# Which of the crystals of space group I4_1/amd comes closest to a target minimum direct gap

Which of these 10 crystals of space group I4_1/amd has a minimum direct gap of 3.47 eV, give or take 0.10 eV? One candidate at a time, r2SCAN calculations in the unnamed code answer that.

The table below lists the mean nearest-neighbour distance of each candidate, as known from earlier calculations.

```json
[
  {"candidate": "TiO2", "mean nearest-neighbour distance (Å)": 1.9328},
  {"candidate": "ZrSiO4", "mean nearest-neighbour distance (Å)": 1.7089},
  {"candidate": "LaVO4", "mean nearest-neighbour distance (Å)": 1.8383},
  {"candidate": "ScPO4", "mean nearest-neighbour distance (Å)": 1.6410},
  {"candidate": "CeO2", "mean nearest-neighbour distance (Å)": 2.2322},
  {"candidate": "ScVO4", "mean nearest-neighbour distance (Å)": 1.7729},
  {"candidate": "ThO2", "mean nearest-neighbour distance (Å)": 2.3026},
  {"candidate": "YVO4", "mean nearest-neighbour distance (Å)": 1.8058},
  {"candidate": "LaPO4", "mean nearest-neighbour distance (Å)": 1.7006},
  {"candidate": "SrCu2O2", "mean nearest-neighbour distance (Å)": 1.9562}
]
```

The choice is guided by a trend seen in earlier results for crystals of space group I4_1/amd: a larger mean nearest-neighbour distance mostly goes with a smaller minimum direct gap. I began with ZrSiO4 and got a minimum direct gap of 5.46 eV. To bring the value down, SrCu2O2 is next, as its mean nearest-neighbour distance is larger (1.9562 Å). The result is 2.12 eV. Based on a straight line through the previous two results, a mean nearest-neighbour distance of about 1.8562 Å should do it. That makes LaVO4 (1.8383 Å) the best choice left, and it gives 3.47 eV. It falls within the tolerance, so the crystal has been found.